The question addressed here is what biaxial strain in the (001) plane gives Al2NiCu (P4/mmm) a maximum zone-centre phonon frequency without LO shift of 366.22 cm⁻¹, within 2.00 cm⁻¹. It is answered by a sequence of PBE calculations in VASP 6.6.1. Calculations are available only at the following settings: 0, +1.5, +3 and +4.5 %.

The first run, at 0 %, gives 343.01 cm⁻¹.

At the extreme setting used first, the value was too low. This leaves only the settings on one side to be tried. The run at +3 % gives 367.47 cm⁻¹.

The result is within the tolerance, so no further run is needed. In total, two runs were made.